At which strain along [1-100] under uniaxial stress does Al2InAs2P (P3m1) have a minimum direct gap of 1.651 eV? We accept a deviation of 0.008 eV. The calculations use HSE06@PBE in GPAW 26.7.0. We did not relax the structures with the same method. The relaxation was done before, with PBEsol. Only the settings -2.25, -1.5, -0.75 and 0 % can be used for the runs.

The search starts at 0 %, with a result of 1.703 eV. The first run used the setting at one end of the range, and its value is too high. Only settings on one side are left. The next run uses −1.5 %. It gives 1.630 eV.

A linear estimate from the last two runs gives about −1.07 %. The nearest setting available is −0.75 %. There we get 1.669 eV. No setting meets the tolerance. The neighbouring settings −1.5 % and −0.75 % give results on either side of 1.651 eV. The better of the two is −0.75 %, at 1.669 eV. Linear interpolation puts the target near −1.10 %.